Using UPET 0.3.1 with PET-MAD-S 1.6, we calculate the mean nearest-neighbour distance of 16 crystals that contain carbon, one at a time, until one reaches 2.33 Å within 0.03 Å. The table below gives the known mean atomic mass of every candidate.

```
candidate   structure  mean atomic mass (u)
Ge2SnPb3C2        R3m                 113.7
TiTaAlC        P6_3mc                  67.0
Si5Ge2C3        I-4m2                  32.2
LaC2           I4/mmm                  54.3
TaWCN              Cm                  97.7
Si3Ge4Pb2C        R3m                  80.1
Cu3SeC           Amm2                  56.3
Mg3BeC2         Pn-3m                  17.7
TaNbCN         P4/mmm                  75.0
GeSn3C2          P3m1                  75.5
GeC5             P3m1                  22.1
Zr2Al4C5         R-3m                  31.9
ZnCO3            R-3c                  25.1
SrHfB2C2        P-3m1                  52.0
WMo3C4           Imm2                  65.0
HfSi2SnC2        P3m1                  62.9
```

Earlier results for crystals that contain carbon show that those with a higher mean atomic mass mostly have a larger mean nearest-neighbour distance, which guides our choice among them.

Cu3SeC comes first, and its mean nearest-neighbour distance is 2.11 Å. The value is too low, and Si3Ge4Pb2C, having a higher mean atomic mass of 80.1 u, is therefore examined. It gives 2.33 Å. With this result the crystal meets the target of 2.33 Å, and we stop after two runs.